At which biaxial strain in the (0001) plane does the density of states near the Fermi level of V2Sn3Se2S8 (P3m1) reach 0.447 states/eV per atom, within 0.004 states/eV per atom? We answer this with PBE+D3(BJ) calculations in GPAW. Runs can be performed at -3, -1.5, 0, +1.5 and +3 %, but not at any intermediate setting.

The first calculation, at 0 %, yields 0.426 states/eV per atom.

The value is below the target. A second run at +1.5 % is needed to find the direction, and gives 0.448 states/eV per atom. That result meets the target of 0.447 states/eV per atom within the tolerance, and we stop after two runs.